The aim was to find the biaxial strain in the (001) plane at which the phonon-limited hole mobility at 300 K in the strained plane of GaAs (zinc blende) reached 930.3 cm²/(V s) within 30.0 cm²/(V s). This was determined from PBEsol calculations in Quantum ESPRESSO. The mobility also draws on other calculations: HSE06 bands from VASP, and GGA electron–phonon couplings from Quantum ESPRESSO. The grid of settings comprised 0, +1.5, +3 and +4.5 % only.

A first calculation was made at 0 % and gave 404.6 cm²/(V s). Since the result from the extreme setting used first was too low, all remaining candidates lay on one side of it. The run with +1.5 % followed and yielded 578.1 cm²/(V s). From the last two points, a linear estimate put the target at roughly +4.5 %. The closest setting, +4.5 %, was used next and gave 924.1 cm²/(V s). With this result inside the tolerance, the search ended.